Band gap of InN (wurtzite) as a function of pressure

This part of the data set records a search for the pressure that brings the band gap of InN (wurtzite) to 0.20 eV, to within 0.01 eV, using calculations with r2SCAN+D3(BJ) in VASP 6.6.1. The settings available for runs are 5, 10, 15 and 20 GPa, and each run uses exactly one of them.

At 15 GPa, the starting point, the calculation yields 0.38 eV.

The value is above the target. Since one run alone does not tell in which direction to go, a second one follows at 5 GPa, giving 0.20 eV.

With this the search was complete, since the result is within the tolerance.